The question is at which strain along [001] under uniaxial stress the density of Ta2NbAl9 (Fmmm) reaches 6.07 g/cm³, within 0.01 g/cm³. I approached it with PET-OMat-S calculations in UPET. Calculations can only be run at the following settings: -0.8, 0, +0.8 and +1.6 %.

At 0 %, the calculation gives 6.03 g/cm³. At this point the result is too low. It is known that stretching a crystal usually lowers its density, so the search moves to -0.8 %. This gives 6.07 g/cm³. That is close enough to the target of 6.07 g/cm³, and the search concludes after two runs.